## Searching crystals of space group Cmcm for a target formation energy

Which of 10 crystals of space group Cmcm has a formation energy of −2.503 eV/atom, within 0.100 eV/atom? The formation energy is calculated for one candidate at a time with PBE+U in VASP 6.6.1.

The mean atomic mass of each candidate is known in advance and given below.

\begin{tabular}{lr}
\hline
candidate & mean atomic mass (u) \\
\hline
Eu2Ta2O7 & 70.7 \\
Eu2HoRh2Ge3 & 111.6 \\
BaCrSi2O7 & 32.5 \\
LiMgVO4 & 20.9 \\
CsLiVO3 & 39.8 \\
GdFe2SiC & 61.8 \\
Eu2TmSn5 & 133.3 \\
MnInF5 & 37.8 \\
Li2LaGdSi3 & 56.3 \\
Rb2KFe2O4 & 42.9 \\
\hline
\end{tabular}

Earlier calculations on crystals of space group Cmcm show mean atomic masses and formation energies rising mostly together: a higher mean atomic mass tends to come with a higher formation energy. The search relies on this. The first calculation, for Eu2TmSn5, gives a formation energy of −0.558 eV/atom. To bring the value down, the next choice has a lower mean atomic mass: Eu2Ta2O7, with 70.7 u, giving −3.480 eV/atom. This is too low, so the next candidate has a higher mean atomic mass: Eu2HoRh2Ge3, at 111.6 u. It gives −0.726 eV/atom. The search is complete without a hit. Its guiding rule, applied to the results, places the mean atomic mass of the wanted crystal between 70.7 u and 111.6 u. All untried candidates fall outside this window. The closest value, −3.480 eV/atom, was found for Eu2Ta2O7.